One at a time, 11 crystals that contain nitrogen are calculated with PBE in the unnamed plane-wave code until one gives a longitudinal speed of sound of 8.71 km/s within 0.09 km/s.

As a starting point, the table below gives the volume per atom of each candidate from earlier calculations.

\begin{tabular}{lr}
\hline
candidate & volume per atom (Å³) \\
\hline
NbN (I4\_1md) & 10.95 \\
Nb3CN2 (P-6m2) & 11.14 \\
Zr3InN4 (Pm-3m) & 12.53 \\
ScGa5N6 (P3m1) & 12.23 \\
Zr2HfN3 (P2/m) & 12.01 \\
YSc2In2N5 (Immm) & 12.80 \\
Ga6PN5 (P31m) & 13.03 \\
GaInN2 (Cm) & 13.81 \\
Zr3Si3N8 (P-6) & 13.86 \\
BaSrCa2N2Cl2 (R3m) & 22.33 \\
TiSnP2N6 (Imm2) & 13.64 \\
\hline
\end{tabular}

Within crystals that contain nitrogen, previous results link a larger volume per atom mostly to a lower longitudinal speed of sound. The next candidate is chosen with this in mind.

The calculation for GaInN2 comes first and returns 6.10 km/s. A smaller volume per atom is needed, and NbN (10.95 Å³) is calculated next, returning 8.76 km/s. Since this agrees with the target of 8.71 km/s, the search ends with this crystal.